## Finding the pressure that gives MgTe (P6_3mc) its target density

This memo tracks a search: for MgTe (P6_3mc), what pressure brings the density to 3.947 g/cm³ within 0.020 g/cm³? Each run uses PBE in VASP. The settings available for runs are 0, 1.5, 3 and 4.5 GPa, and only those.

First up is 0 GPa, giving 3.660 g/cm³. So far the result is too low. We know that pressure raises the density, so that points to 3 GPa as the next setting. It gives 3.946 g/cm³. Close enough to the target of 3.947 g/cm³, so we are done after two runs.